This search seeks the shear strain between [010] and [001] at which the minimum direct gap of Si3Ge3N8 (C2) equals 3.247 eV within 0.010 eV, computed with LDA in Quantum ESPRESSO. Calculations are available only at 0, +1.5, +3 and +4.5 %.

A first calculation at 0 % yields 3.285 eV. An end setting was tried first, and its result exceeded the target. Settings on one side are left, so +1.5 % is run next, yielding 3.254 eV. This meets the target of 3.247 eV within tolerance, ending the search after two runs.